### Searching over pressure for a target volume per atom in PbTiO3 (P4mm)

Here we search for one setting. What pressure brings the volume per atom of PbTiO3 (P4mm) to 11.934 Å³? We accept any result within 0.080 Å³. The runs use VASP 6.6.1 with r2SCAN. The answer must come from the settings we can actually run. Those are 0, 4, 8 and 16 GPa, and only those.

Run one, at 0 GPa, gives 13.048 Å³. Physics tells us that pressure lowers the volume per atom. The value is too high, so we step to 8 GPa. The result is 11.905 Å³.

That is within the tolerance, so the search ends. We can go one step further on paper. Interpolating between runs, 11.934 Å³ exactly would come at about 7.80 GPa.